We want the mean nearest-neighbour distance of Al3CoNi2 (P4/mmm) to be 2.4677 Å, within 0.0009 Å. The question is which biaxial strain in the (001) plane gives this. Calculations with PBEsol in GPAW 26.7.0 answer it. The runs can be done at -1, 0, +1 and +2 %. No other settings are possible.

At -1 %, the first calculation gives 2.4657 Å. We have a value that is too low. It is known that stretching a crystal usually moves its atoms apart. This points to 0 % as the next setting. That run gives 2.4681 Å. This meets the target of 2.4677 Å within the tolerance. The search took two runs.